We search 8 crystals of space group I-43d for one with a density of 5.609 g/cm³ to within 0.100 g/cm³, running PBE calculations in VASP one candidate at a time.

For every candidate, the mean atomic mass is already known and listed here.

```
candidate  mean atomic mass (u)
Si3N4                     20.04
Ga                        69.72
Sn4Se3                   101.68
BeTe                      68.31
Si3P4                     29.74
GaH                       35.37
Ta4H3                    103.83
Zr4Si3                    64.16
```

We let earlier results for crystals of space group I-43d guide the choice. In those, the ones with a higher mean atomic mass mostly have a higher density.

For Ga, the first candidate, we obtain 6.110 g/cm³.

Too high. We move to Zr4Si3, whose mean atomic mass is lower at 64.16 u, and get 5.573 g/cm³.

With this result within the tolerance, we have found our crystal after two runs in total.